## Finding the biaxial strain in the (001) plane that gives Mn3Co3Pt2 (P4mm) the volume per atom I want

The aim is to locate the biaxial strain in the (001) plane for which the volume per atom of Mn3Co3Pt2 (P4mm) comes to 13.452 Å³ within 0.020 Å³, using PBE in Quantum ESPRESSO 7.5. The calculations can only be done at -2, -1, 0, +1 and +2 %, not at values in between.

The search begins at 0 %, which gives 13.346 Å³. At this point the result is too low. We know that stretching a crystal usually gives it more volume, so the search moves to +1 %, and that run gives 13.441 Å³. That meets the target within the tolerance, so we can stop here.